### Screening crystals that contain boron for a target formation energy

To find which of 10 crystals that contain boron reaches a formation energy of 0.5668 eV/atom (within 0.0600 eV/atom), candidates were run one by one with r2SCAN+rVV10 in the unnamed code. Below are the candidates with their mean nearest-neighbour distance, obtained in earlier calculations.

| candidate | structure | mean nearest-neighbour distance (Å) |
|---|---|---|
| AlB5PN5 | P3m1 | 1.6240 |
| ScB2N3 | R32 | 1.5510 |
| AlB2N3 | R32 | 1.5256 |
| GaBAs2 | P-6m2 | 2.1683 |
| GaBSb2 | P-6m2 | 2.3679 |
| B2AsN | P-6m2 | 1.7495 |
| GaBP2 | P-6m2 | 2.0792 |
| B2PN | P-6m2 | 1.6800 |
| YAlBN3 | P3m1 | 1.7847 |
| InB5PN5 | P3m1 | 1.6870 |

Among crystals that contain boron, a larger mean nearest-neighbour distance has mostly gone with a higher formation energy in earlier results, and the search uses this as a guide.

First up is GaBP2, at 0.3997 eV/atom. With the result too low, the search moves to GaBAs2, whose mean nearest-neighbour distance is 2.1683 Å, a larger value. It yields 0.5609 eV/atom. This is the crystal the search was looking for, so it ends here.